For SiSn (Cm), we search for the share of Si replaced by Pb that gives a lattice parameter b of 4.71 Å within 0.03 Å. The runs use PET-OMat-S in UPET. Calculations are available only at 0, 25, 50, 75 and 100 %.

At 25 %, the result is 4.43 Å. The value lies below the target. A second run, at 75 %, gives 4.71 Å and shows the direction. The target is reached at 75 %, with 4.71 Å. In total, we made two runs.